## Screening of crystals that contain vanadium for a specified formation energy

Which of 10 crystals that contain vanadium comes to a formation energy of −0.478 eV/atom, within 0.030 eV/atom, was determined through successive r2SCAN calculations in the unnamed plane-wave code, one candidate per run.

The table below lists the candidates together with their volume per atom, taken from earlier calculations.

```
candidate       volume per atom (Å³)
V3Mo (P4/mmm)                   13.8
VAl2 (I4/mmm)                   14.6
V3B2 (P4/mbm)                    9.8
TaV2B6 (R-3m)                    8.3
HfTiNbVO8 (Cm)                  12.5
V3Mo2 (R-3m)                    14.1
ZrV2C (Cmcm)                    12.8
TaVN2 (Cm)                      11.8
TaV (P-3m1)                     16.2
V5Mo3 (P4/mmm)                  14.0
```

The choice was guided by earlier results for crystals that contain vanadium, in which a larger volume per atom usually accompanied a higher formation energy.

1. A calculation for V3Mo, the first candidate, yields −0.066 eV/atom.
2. Too high a value calls for a smaller volume per atom, so ZrV2C, with 12.8 Å³, follows and gives −0.391 eV/atom.
3. A straight line through the last two results puts the target at a volume per atom of about 12.5 Å³. Of the remaining candidates, HfTiNbVO8 comes closest with 12.5 Å³, and it gives −3.143 eV/atom.

The search ended without a match. Taken together, the results and the rule that guided the search place the sought crystal at a volume per atom between 12.5 Å³ and 12.8 Å³, yet none of the remaining candidates falls within that interval. The closest value obtained was that of ZrV2C, at −0.391 eV/atom.